Which of 8 films with (10-10) faces that contain ruthenium has a surface energy of 3.41 J/m², within 0.03 J/m²? To answer this, the candidates are calculated one at a time with PBEsol in the unnamed code. The following table collects known values. It lists the mean nearest-neighbour distance of each candidate, as found in earlier calculations.

```
candidate,crystal structure,film,mean nearest-neighbour distance (Å)
IrRu(10-10),P-3m1,4.7 Å,2.59
TiNbAl2Ru4(10-10),R-3m,6.2 Å,2.50
Al2Ru(10-10),CdI2 type,4.9 Å,2.45
Ru(10-10),hcp,11.6 Å,2.61
Ru2B3(10-10),P6_3/mmc,5.0 Å,1.97
Al4NiIr2Ru(10-10),R-3m,6.0 Å,2.46
Co3IrRu2(10-10),P-3m1,6.8 Å,2.45
ZrRuAs(10-10),P-62m,11.4 Å,2.57
```

Earlier work on films with (10-10) faces that contain ruthenium gives a rule. A larger mean nearest-neighbour distance mostly means a higher surface energy. The search follows this rule.

The first calculation is for Al4NiIr2Ru(10-10). Its surface energy is 2.54 J/m². The value is too low. So the search moves to a larger mean nearest-neighbour distance. The next candidate is Ru(10-10) (2.61 Å), which gives 3.42 J/m². This is the crystal that was looked for. The search ends here.